Which of 11 crystals of two elements has a bulk modulus of 100.01 GPa, within 5.00 GPa? We calculate the bulk modulus candidate by candidate with PBE+D3(BJ) in Quantum ESPRESSO.

For each candidate, the mean nearest-neighbour distance is known from earlier calculations. The table lists these values.

| candidate | mean nearest-neighbour distance (Å) |
|---|---|
| MgO (P6_3/mmc) | 2.014 |
| BaCl2 (P-62m) | 3.134 |
| CdCl2 (CdI2 type) | 2.652 |
| ZnO (zinc blende) | 1.985 |
| LuS (rock salt) | 2.651 |
| ZnO (wurtzite) | 1.984 |
| InN (zinc blende) | 2.173 |
| LiAg (CsCl type) | 2.668 |
| P2Se3 (R-3m) | 2.546 |
| MgBr2 (CdI2 type) | 2.673 |
| InTe (rock salt) | 3.090 |

Among crystals of two elements, a larger mean nearest-neighbour distance has mostly gone together with a lower bulk modulus in earlier results, and the search makes use of this.

We begin with MgO and find 131.07 GPa. The result lies above the target. We move to a larger mean nearest-neighbour distance and choose InN (2.173 Å), which yields 128.94 GPa. To lower the result, we pick P2Se3, whose mean nearest-neighbour distance is larger at 2.546 Å. The calculation gives 47.59 GPa. We end the search after three runs with no crystal found. Applied to the values obtained, the rule that guides the search requires a mean nearest-neighbour distance between 2.173 Å and 2.546 Å. All untried candidates lie outside this window. The closest value is InN's, 128.94 GPa.